**Crystals of space group Pm-3m selected by their transverse speed of sound**

We ask which of 13 crystals of space group Pm-3m has a transverse speed of sound of 3.2 km/s, within 0.1 km/s. The transverse speed of sound is calculated with PBEsol in Quantum ESPRESSO, one candidate at a time.

We start from the mean atomic mass of the candidates, which is known and listed here.

| candidate | mean atomic mass (u) |
|---|---|
| CaMg3S4 | 30 |
| La4PSe3 | 103 |
| Ca3GeN | 41 |
| Sc3InB | 52 |
| Ba3CdF8 | 56 |
| BaPb3F8 | 76 |
| Mg8SiGe3 | 37 |
| Cs4ClF3 | 78 |
| Ca4Se3S | 54 |
| La3InN | 109 |
| Sr3PbTe4 | 123 |
| Ti3CdC | 54 |
| Ca4SeS3 | 42 |

Earlier results give a useful pointer here: among crystals of space group Pm-3m, those with a higher mean atomic mass tend, in most cases, to have a lower transverse speed of sound.

1. We begin with BaPb3F8, for which the calculation gives 1.8 km/s.
2. As the value is too low, the next candidate should have a lower mean atomic mass. For CaMg3S4, with 30 u, the calculation gives 4.3 km/s.
3. A straight line through the last two results puts the target at a mean atomic mass of about 50 u. Among the remaining candidates, Sc3InB comes nearest, at 52 u, and it gives 3.6 km/s.
4. The last two results, joined by a straight line, point to a mean atomic mass of about 65 u. We take Ba3CdF8, whose mean atomic mass of 56 u is closest, and obtain 2.0 km/s.
5. This is too low, so a crystal with a lower mean atomic mass is chosen next: Ca4Se3S, with a mean atomic mass of 54 u. It gives 3.2 km/s.

That crystal meets the target within the tolerance, so the search concludes here, having taken five runs.